### A target electron affinity among single layers

The question is which of 13 single layers has an electron affinity of 5.35 eV, within 0.07 eV. We calculate the electron affinity with HSEsol in VASP 6.6.1, one candidate at a time. Just so it's clear, the relaxation of the structures was done earlier, with r2SCAN. The table below lists the band gap for every candidate, taken from earlier calculations.

```
candidate,band gap (eV)
HfO2,6.49
Bi2Sb2Te4SeS,1.10
SnS2,2.42
SnO2,4.47
HfSnSe4,0.25
SnTe2,0.24
BiSbTe2S,1.21
ScTeCl,2.94
Hf2TeSe2S,0.71
ZrHfTeSe2S,0.66
WS2,2.28
ScCl3,5.41
ZrSe2,1.24
```

Earlier results for single layers show that those with a larger band gap mostly have a smaller electron affinity. That gives us a way to choose the next candidate.

For the first run we take SnS2 and get 5.02 eV.

Too low. We go to a smaller band gap and take BiSbTe2S, whose band gap is 1.21 eV. That gives 4.47 eV.

Against what the rule of thumb suggests, BiSbTe2S takes us further from the target, which shows the band gap isn't the whole story. Since that's too low, we look for a smaller band gap. For SnTe2 the band gap is 0.24 eV, and the result is 5.37 eV.

This is close enough to the target of 5.35 eV, so the search can stop with this crystal.